**Setting the minimum direct gap of Ta3VO10 (Pm) through adjustment of the pressure**

Using SIESTA with PBEsol+U, a series of runs is made to locate the pressure at which the minimum direct gap of Ta3VO10 (Pm) matches 1.840 eV to within 0.020 eV. Calculations can be run only at the following settings: 0, 3, 6 and 12 GPa.

A first calculation at 0 GPa returns 1.689 eV. Next is 6 GPa, which gives 1.880 eV. It was chosen because the first run, at an extreme of the range, gave a value below the target, so only one side of the range was left to search. With the results at 0 GPa and 6 GPa on either side of the target, 3 GPa is chosen as a point in between, giving 1.804 eV. Linear interpolation between the results for 3 GPa and 6 GPa reaches the target of 1.840 eV at about 4.4 GPa, which is not an available setting. Neither neighbour lies within tolerance, and the nearer result is that of 3 GPa, at 1.804 eV.